The aim is to find which of 12 crystals that contain titanium has a longitudinal speed of sound of 8.71 km/s, to within 0.10 km/s. The longitudinal speed of sound is calculated for one candidate at a time with PBEsol in the unnamed code.

Earlier calculations give the following values of volume per atom for the candidates.

\begin{tabular}{lrr}
\hline
candidate & structure & volume per atom (Å³) \\
\hline
TiMoN & P3m1 & 11.9 \\
TiWGe & P-62m & 15.4 \\
TiMoN2 & P6\_3/mmc & 9.6 \\
Ti2MoCN2 & I4mm & 9.7 \\
TiSiC & Cmmm & 11.5 \\
Zr2TiTaN4 & P4/mmm & 10.9 \\
TiTaAlRh & P4mm & 15.5 \\
Ti3SnPb2O9 & P-3m1 & 12.0 \\
ZrTiCu & P4/nmm & 16.8 \\
HfTi2CN2 & I4mm & 10.3 \\
ZrTiNi2Ge2 & P-4m2 & 15.5 \\
TiPtRuSi2 & I-4m2 & 14.9 \\
\hline
\end{tabular}

Among crystals that contain titanium, a larger volume per atom has mostly gone with a lower longitudinal speed of sound in earlier results. This trend is used to choose which candidate to try.

Starting with TiTaAlRh gives a longitudinal speed of sound of 5.44 km/s. This is too low, so a crystal with a smaller volume per atom comes next: TiMoN2, whose volume per atom is 9.6 Å³. It gives 9.23 km/s. Linear estimate from the last two results: volume per atom about 10.4 Å³. Closest remaining candidate: HfTi2CN2, at 10.3 Å³. Result: 7.97 km/s. A straight line through the two most recent results gives an estimated volume per atom of 9.9 Å³ for the target. Ti2MoCN2, whose volume per atom of 9.7 Å³ is the nearest available, gives 8.84 km/s. On the basis of the search rule and the values obtained, the required volume per atom lies between 9.7 Å³ and 10.3 Å³. None of the candidates not yet calculated has a volume per atom in this interval, and the search therefore stops here. The nearest value obtained was 8.84 km/s, for Ti2MoCN2.